The question here is which of 13 crystals of three elements has a band gap of 5.98 eV, within 0.20 eV. The band gap is calculated with HSE03 in VASP, one candidate at a time. These calculations start from structures previously relaxed with PBE.

The following table gives the known mean atomic mass for every candidate.

| candidate | structure | mean atomic mass (u) |
|---|---|---|
| Ga2TlP3 | I-4m2 | 72.8 |
| La2AsN | P4/mmm | 91.7 |
| Cd8TeSe7 | P3m1 | 98.7 |
| HfSiO4 | C2 | 45.1 |
| TiSiO4 | F-43m | 23.3 |
| Cd8Te3Se5 | Cm | 104.8 |
| Al2TlP3 | I-4m2 | 58.5 |
| KAuBr2 | P-3m1 | 99.0 |
| NaCrO2 | C2/m | 26.7 |
| ZrHfO4 | P4/mmm | 55.6 |
| ScAl3N4 | Pm-3m | 22.7 |
| In3AsP2 | I-4m2 | 80.2 |
| Zr3HfO8 | C2/c | 48.3 |

For crystals of three elements, a higher mean atomic mass mostly goes with a smaller band gap, as earlier results show. We use this to choose among the candidates.

For KAuBr2, the first candidate, the result is 1.93 eV.

That falls short, so a crystal with a lower mean atomic mass is next. For HfSiO4, with a mean atomic mass of 45.1 u, we find 5.99 eV.

This crystal is the one we were looking for, found after two runs.